Al4Sb2AsP (Cm): control of the ionisation energy by variation of the thickness of a film with (010) faces

The thickness of a film with (010) faces at which the ionisation energy of Al4Sb2AsP (Cm) reaches 5.204 eV, within 0.008 eV, is determined from calculations with PBEsol in GPAW. Only the settings 4.1, 6.2, 8.3 and 10.4 Å could be sampled in the runs.

A first run at 4.1 Å gives 5.434 eV.

With the first run placed at the extreme setting and its value too high, all remaining candidates lay on one side. Of these, 6.2 Å was calculated next and yielded 5.221 eV.

The change moved the result towards the target without reaching it, so the setting is advanced further to 8.3 Å. This gives 5.202 eV.

Since the deviation from 5.204 eV is within the tolerance, this setting was accepted and the search was terminated after three runs.